## Which of the crystals that contain barium has the bulk modulus we want

Which of these 12 crystals that contain barium has a bulk modulus of 71 GPa, within 5 GPa? We'll check them one by one, using MACE-MPA-0 in MACE.

We already know the formation energy of each candidate from earlier calculations. Here they are.

<table>
<tr><th>candidate</th><th>formation energy (eV/atom)</th></tr>
<tr><td>BaMg2Hg3O6 (C2/m)</td><td>−1.6226</td></tr>
<tr><td>BaCuO2 (Pmma)</td><td>−1.6802</td></tr>
<tr><td>Ba2TiRuO6 (P4/mmm)</td><td>−2.5464</td></tr>
<tr><td>Ba2CaSn3O9 (P4/mmm)</td><td>−2.2967</td></tr>
<tr><td>BaSrTiRuO6 (P4_2/mmc)</td><td>−2.5757</td></tr>
<tr><td>BaCa2PbO (P4/mmm)</td><td>−1.4711</td></tr>
<tr><td>Ba3TiSn2O9 (P4/mmm)</td><td>−2.6154</td></tr>
<tr><td>Ba4AlGa3Si4H4 (P3m1)</td><td>−0.4568</td></tr>
<tr><td>Ba2YNbO6 (Fm-3m)</td><td>−3.1917</td></tr>
<tr><td>Ba2LaSbO6 (R-3)</td><td>−2.7771</td></tr>
<tr><td>BaZrPI (R3m)</td><td>−1.0535</td></tr>
<tr><td>BaFe2SbP (I4mm)</td><td>−0.4959</td></tr>
</table>

For crystals that contain barium, a higher formation energy mostly goes with a lower bulk modulus. That is what earlier results show. So it guides our choice. For Ba2YNbO6, the bulk modulus is 133 GPa. That's our starting point. Too high. So next we want a higher formation energy. That's BaCuO2, at −1.6802 eV/atom. It gives 83 GPa. The straight line through the last two results hits the target near −1.3174 eV/atom in formation energy. Of the crystals left, BaCa2PbO is nearest, with −1.4711 eV/atom. It comes out at 44 GPa. From the last two points, a straight line gives a formation energy of roughly −1.6159 eV/atom. BaMg2Hg3O6 is closest among the rest, at −1.6226 eV/atom. We get 68 GPa. So this is the crystal we were looking for.